This page records a search for the pressure that brings the minimum direct gap of K2NaBiF6 (P4/mmm) to 3.269 eV (tolerance 0.007 eV), using AM05 as implemented in VASP 6.6.1. The crystal structures used here had previously been relaxed with PBEsol. Results can be obtained at 0, 1.5, 3 and 6 GPa, but not at intermediate or further settings.

Starting at 0 GPa, the calculation returns 3.351 eV. With the first run at the outermost setting and its value too high, only settings on the opposite side are left to consider. The next run, at 1.5 GPa, gives 3.310 eV. A linear estimate from the last two results places the target near 3.0 GPa, so the next run is made at 3 GPa, yielding 3.272 eV. This result is close enough to the target, within the stated tolerance, and the search ends at this point.